Finding the biaxial strain in the (100) plane that gives SiGe (Pmma) the wanted maximum zone-centre phonon frequency without LO shift

I want to know at which biaxial strain in the (100) plane the maximum zone-centre phonon frequency without LO shift of SiGe (Pmma) comes to 479 cm⁻¹, within 1 cm⁻¹. To find out, I run PBEsol calculations in VASP. I can only run the calculation at the following settings: -1.2, 0, +1.2 and +2.4 %.

At −1.2 % the calculation gives 486 cm⁻¹. Since I began at an extreme setting and the value was too high, every remaining candidate lies on one side of it. I therefore move to +1.2 % and obtain 473 cm⁻¹. From the last two runs, a straight line suggests about +0.1 %. I take 0 %, the nearest available setting, which gives 480 cm⁻¹. This is within the tolerance, so the search ends here.